### ScN (rock salt): the share of Sc replaced by Al needed for a target bulk modulus

At which share of Sc replaced by Al does the bulk modulus of ScN (rock salt) reach 228.00 GPa, within 2.00 GPa? LDA calculations in CP2K 2026.2 answer this. Only the settings 0, 25, 50, 75 and 100 % can be computed.

The search starts at 0 %, which gives 219.78 GPa.

Since the first run sat at the edge of the available settings and fell short of the target, the search can move in one direction only. 50 % comes next and yields 238.65 GPa.

The linear estimate from the last two runs is about 22 %. The closest setting available is 25 %, which gives 228.78 GPa.

This is within the tolerance, so the search ends.

The runs, in the order performed, are as follows.

```
share replaced (%),bulk modulus (GPa)
0,219.78
50,238.65
25,228.78
```